Matching a set density of states near the Fermi level for W (Pm-3n) by varying the thickness of a film with (111) faces

Runs with PBEsol in GPAW are used to determine the thickness of a film with (111) faces at which W (Pm-3n) has a density of states near the Fermi level of 1.00 states/eV per atom, within 0.02 states/eV per atom. Results can only be obtained for 4, 5.5, 6.9 and 8.4 Å.

The initial calculation, at 8.4 Å, returns 0.90 states/eV per atom. With the first result too low at an end of the range, only one side of the settings was left to try. Setting 5.5 Å came next and yielded 1.06 states/eV per atom. The results at 5.5 Å and 8.4 Å bracket the target. A run at 6.9 Å, which lies between them, gives 1.01 states/eV per atom. The result is within the tolerance, and no further runs are needed.

Each calculation mentioned above appears in the following table, ordered as it was run.

| thickness (Å) | DOS within 0.2 eV of the Fermi level (states/eV per atom) |
|---|---|
| 8.4 | 0.90 |
| 5.5 | 1.06 |
| 6.9 | 1.01 |